Calculations with CHGNet 0.3.0 in the chgnet package serve to find the pressure at which the density of Fe3CoNi2 (Pmmm) equals 9.08 g/cm³ within 0.04 g/cm³. No settings other than 0, 2.5, 5 and 7.5 GPa were accessible to the calculations.

The first run, at 0 GPa, gives 8.47 g/cm³.

The result is too low, and because pressure raises the density, the search moves to 2.5 GPa, where the value is 8.72 g/cm³.

By a linear estimate from the last two runs, the target lies at about 6.1 GPa. The nearest setting, 5 GPa, yields 8.97 g/cm³.

Continuing in the same direction, the run at 7.5 GPa gives 9.15 g/cm³.

Between the neighbouring settings 5 GPa and 7.5 GPa the value passes through the target of 9.08 g/cm³, but neither result is within the tolerance. Of the two, 7.5 GPa comes closest, with 9.15 g/cm³. Interpolating linearly, the target would be reached near 6.5 GPa.